We look among 12 crystals of space group C2/m for one with an effective electron mass of 0.27 mₑ, within 0.03 mₑ. The effective electron mass is calculated for one candidate at a time, with r2SCAN in VASP. The table lists the minimum direct gap of each candidate, taken from earlier calculations.

| candidate | minimum direct gap (eV) |
|---|---|
| Al4GeO8 | 4.8 |
| Ca2TaN3 | 1.7 |
| ZrPtSn2S8 | 1.1 |
| Hf2N2O | 2.7 |
| Sc3Al2N5 | 1.8 |
| Y3Al4N7 | 2.2 |
| Bi4AsIO4 | 0.6 |
| WPb2O5 | 3.5 |
| In4GeO8 | 1.9 |
| Ga4GeO8 | 3.0 |
| ZrHfSn2S8 | 0.7 |
| Si2GeSnO8 | 3.4 |

For crystals of space group C2/m, minimum direct gap and effective electron mass mostly rise together in earlier results. A larger minimum direct gap therefore suggests a larger effective electron mass. We start with ZrPtSn2S8. It gives 0.42 mₑ. Too high, so a crystal with a smaller minimum direct gap is tried: Bi4AsIO4, at 0.6 eV, which gives 0.16 mₑ. By a straight line through the last two points, the target lies near a minimum direct gap of 0.8 eV. We take ZrHfSn2S8, with 0.7 eV, and obtain 0.25 mₑ. The tolerance is met. The search is complete after three runs.